Among 9 crystals of space group R-3m that contain nickel, we look for an elastic constant C11 of 281.5 GPa within 2.0 GPa. Candidates are run one after another with EAM in LAMMPS 22 Jul 2025.

Known values of the volume per atom, taken from earlier calculations, are given for all candidates in the table.

\begin{tabular}{lr}
\hline
candidate & volume per atom (Å³) \\
\hline
FeCo2Ni & 11.150 \\
Co2Ni2Ag & 12.405 \\
Fe4Ni & 11.689 \\
Fe2Ni2Pt & 11.746 \\
Ni4PdPt & 13.258 \\
Ni4Pt & 11.629 \\
Zr2FeNi3 & 13.496 \\
NiCu2Pt & 12.101 \\
Co2Ni4Pd & 11.668 \\
\hline
\end{tabular}

For crystals of space group R-3m that contain nickel, earlier results mostly pair a larger volume per atom with a lower elastic constant C11. Candidates are picked with this in mind. We start with Fe2Ni2Pt, which gives 263.3 GPa. Too low. Moving to a smaller volume per atom, we try FeCo2Ni (11.150 Å³) and get 280.6 GPa. Here the search ends, since this is the crystal that was looked for.